It is asked which of 8 lead-doped crystals has a change in volume per atom of 3.406 %, within 0.300 %. The change in volume per atom is calculated with PBE in VASP for one candidate at a time. For each candidate, the distance to the site's neighbours has already been calculated. The values are given below.

```
candidate	crystal structure	defect	mean distance to neighbours (Å)
Al3GaInN5	R3m	Pb-doped, cell of 40 atoms	2.24
PdSbS	P2_13	Pb-doped, cell of 24 atoms	2.74
Fe2BiSbO6	R3	Pb-doped, cell of 40 atoms	2.34
InTe	I4/mcm	Pb-doped, cell of 32 atoms	3.08
AlInSbAs	R3m	Pb-doped, cell of 28 atoms	2.87
Li2ZrO3	C2/c	Pb-doped, cell of 36 atoms	2.57
SiSn	P3m1	Pb-doped, cell of 24 atoms	2.86
Ga6AsP5	R3	Pb-doped, cell of 24 atoms	2.70
```

The choice is guided by a trend seen in earlier results for lead-doped crystals: among them, a larger distance to the site's neighbours mostly goes with a smaller change in volume per atom.

As the first candidate, Pb-doped InTe is taken. Its change in volume per atom comes out as −0.163 %. This result is too low, so a crystal with a smaller distance to the site's neighbours is taken next: Pb-doped PdSbS, with a distance to the site's neighbours of 2.74 Å. It gives 0.360 %. The value is too low. The next candidate is therefore Pb-doped Li2ZrO3, whose distance to the site's neighbours is smaller, at 2.57 Å, and for which 8.868 % is obtained. A straight line through the last two results places the target at a distance to the site's neighbours of about 2.68 Å. Of the candidates left, Pb-doped Ga6AsP5 comes nearest, with 2.70 Å, and it gives 3.865 %. For a target of 3.406 %, the results and the rule of the search point to a distance to the site's neighbours between 2.70 Å and 2.74 Å. None of the candidates not yet computed has a distance to the site's neighbours in this range, and the search was therefore concluded after four runs. The closest result was that of Pb-doped Ga6AsP5, at 3.865 %.